Here the target is an ionisation energy of 4.8 eV, within 0.1 eV. There are 11 films that contain selenium to choose from. We work through them one at a time with HSE06 in the unnamed code. Structural relaxation was done first, with r2SCAN, not with the method used for the values here. Below is the band gap for each candidate. These values come from earlier calculations.

| candidate | crystal structure | film | band gap (eV) |
|---|---|---|---|
| RuPSe(010) | P2_1/c | 11.8 Å | 0.439 |
| FeAsSe(001) | P2_1/c | 10.8 Å | 1.167 |
| In2AgAsSe2(100) | I-4m2 | 10.7 Å | 0.200 |
| Ga2AgAsSe2(100) | I-4m2 | 8.0 Å | 0.405 |
| CuGeAsSe(11-20) | R3m | 3.9 Å | 1.701 |
| Zn5Te4Se(11-20) | R3m | 8.5 Å | 2.675 |
| Al2CuAsSe2(100) | I-4m2 | 7.9 Å | 0.809 |
| SnPbSe2(11-20) | R-3m | 4.3 Å | 1.830 |
| IrSnSe(100) | P2_1/c | 11.8 Å | 0.507 |
| BeAg2SnSe4(100) | I-4 | 5.9 Å | 0.385 |
| HfGeSe(100) | P4/nmm | 7.4 Å | 0.173 |

In films that contain selenium, band gap and ionisation energy mostly move together. Those with a larger band gap tend to have a higher ionisation energy. We choose with this in mind.

1. The first candidate is RuPSe(010). Its ionisation energy comes out at 5.0 eV.
2. A smaller band gap should bring the value down. So we try In2AgAsSe2(100), at 0.200 eV. The result is 4.8 eV.

This crystal meets the target of 4.8 eV. The search is complete.